This section seeks the biaxial strain in the (0001) plane that brings the density of TiPbSe2S2 (P3m1) to 5.52 g/cm³ within 0.01 g/cm³, using a series of rev-vdW-DF2 calculations in CP2K. The set of settings at which calculations were possible is limited to -0.75, 0, +0.75 and +1.5 %.

The starting point is 0 %, for which the calculation returns 5.56 g/cm³. The search has so far produced a value that is too high. As stretching a crystal usually lowers its density, the next run is made at +1.5 %, which returns 5.49 g/cm³.

A straight line through the preceding two runs meets the target at approximately +0.86 %. Since +0.75 % is the nearest setting available, the calculation is made there, giving 5.52 g/cm³. Since this agrees with the target of 5.52 g/cm³ to within the tolerance, the search concludes after three runs.